Finding the share of Os replaced by Ru that gives AlOs (CsCl type) a chosen longitudinal speed of sound

At which share of Os replaced by Ru does the longitudinal speed of sound of AlOs (CsCl type) reach 5.95 km/s, within 0.05 km/s? Calculations with PBEsol in VASP answer this. Runs can be made at 0, 25, 50, 75 and 100 % only.

The search starts at 50 %. This gives 6.09 km/s. This is too high. One run does not show which way to go. A second run is made at 100 %. It gives 6.81 km/s.

The last run moved further from the target. The search turns to 0 %. This yields 5.64 km/s. A linear estimate from the last two runs puts the target near 26 %. The closest setting is 25 %, which gives 5.83 km/s. Neither 25 % nor 50 % gives a result within the tolerance, although the target of 5.95 km/s lies between them. They are neighbouring settings. The closer value, 5.83 km/s, belongs to 25 %. A straight line between the two results reaches the target at about 37 %.

Each run described above is listed below. The rows follow the order of the runs.

```
share replaced (%),longitudinal speed of sound (km/s)
50,6.09
100,6.81
0,5.64
25,5.83
```